To find the biaxial strain in the (11-20) plane at which the band gap of MoS2 (P6_3/mmc) comes to 0.801 eV, give or take 0.008 eV, I did a series of PBE+D3(BJ) runs in GPAW. Runs are possible at -1, 0, +1 and +2 % and at no other settings.

At 0 % the result is 0.757 eV. Too low so far. With only one point the direction is unclear, so the second run is at +1 %, giving 0.806 eV. The target of 0.801 eV is met within the tolerance, and the search stops.